# Finding a crystal with a set transverse speed of sound among crystals that contain titanium

Goal: find, among 15 crystals that contain titanium, a crystal whose transverse speed of sound is 3.74 km/s give or take 0.08 km/s. Method: SevenNet-l3i5, code: SevenNet 0.13.0, one crystal per run.

For every candidate we already know the mean atomic mass. It is listed below.

| candidate | structure | mean atomic mass (u) |
|---|---|---|
| LaTiGe2 | Cmcm | 83 |
| TiTaAl5Co | P4/mmm | 53 |
| TiMo3CN3 | P3m1 | 49 |
| TiNbO4 | Imm2 | 34 |
| TiSnPb2O6 | P4mm | 68 |
| Ti4C3N | Pm-3m | 30 |
| TiNbW2Si4 | Pmm2 | 78 |
| ScTiGa2O6 | R3 | 33 |
| SrEuTi2O6 | Fm-3m | 43 |
| TiWN | R3m | 82 |
| TiCoIr | Imma | 100 |
| La3TiAl2O9 | P4/mmm | 44 |
| Ti2MnRu | P4/mmm | 63 |
| TiCdCu2Se4 | I-42m | 75 |
| HfTiVN3 | P3m1 | 53 |

A useful guide for crystals that contain titanium: in earlier results, a higher mean atomic mass mostly came with a lower transverse speed of sound. We choose candidates with this in mind.

For Ti2MnRu, the first candidate, the transverse speed of sound is 2.07 km/s.

Since we fell short, we look for a lower mean atomic mass. Ti4C3N, at 30 u, gives 5.80 km/s.

From the two latest results, a straight line gives a mean atomic mass of roughly 48 u. Among those left, TiMo3CN3 is nearest with 49 u, and its result is 3.70 km/s.

The result lies within the tolerance, so this crystal is the one we wanted.